At which share of Ga replaced by In does the band gap of GaAlN2 (Cm) come to 2.4 eV, within 0.1 eV? Calculations with PBE in VASP 6.6.1 answer this. Calculations can be carried out for 0, 25, 50, 75 and 100 % only, and at no other setting.

The first run, at 25 %, gives 2.2 eV. With the value too low and no direction yet known, the next setting is 50 %. Result: 1.8 eV. The result moved away from the target, so the search reverses to 0 %, which gives 2.8 eV. The results for the adjacent settings 0 % and 25 % enclose 2.4 eV, yet each lies outside the tolerance. The closest result belongs to 25 % and amounts to 2.2 eV. Joining the two results by a straight line gives an estimate of about 17 % for the target.